Among 10 crystals of space group P-62m, we want one with an elastic constant C33 of 153 GPa, give or take 10 GPa. The calculations use PBEsol in the unnamed plane-wave code and treat one candidate per run. Earlier calculations give the mean nearest-neighbour distance of each candidate, listed in the table below.

| candidate | mean nearest-neighbour distance (Å) |
|---|---|
| YAgGe | 2.779 |
| Sc3Al3Ga2Ni | 2.601 |
| TaW2N3 | 2.190 |
| NbMoSi | 2.548 |
| YAgSi | 2.746 |
| ZrTi5O6 | 2.050 |
| ZrHfSn | 2.892 |
| Zr3Al3NiCu2 | 2.558 |
| YAgSn | 2.911 |
| TiNiSi | 2.375 |

The search is guided by a trend seen in earlier results for crystals of space group P-62m. Those with a larger mean nearest-neighbour distance mostly have a lower elastic constant C33.

We start with Sc3Al3Ga2Ni, which gives 178 GPa. Since the value is too high, we pick YAgSi, whose mean nearest-neighbour distance is larger at 2.746 Å. The calculation gives 173 GPa. Too high, so we choose a larger mean nearest-neighbour distance. The next candidate is YAgGe (2.779 Å), which gives 160 GPa. Since this matches 153 GPa within the tolerance, the search ends with this crystal.